The aim is to find the biaxial strain in the (11-20) plane at which the Poisson's ratio of GaAlN2 (P3m1) reaches 0.2608, within 0.0020. Calculations with PBEsol in Quantum ESPRESSO 7.5 are used. Calculations are available only at -1, 0, +1 and +2 %.

The first run, at +1 %, gives 0.2483.

This lies below the target. To find the direction, a second run is made at 0 %, which gives 0.2598. The result is within tolerance, which ends the search after two runs.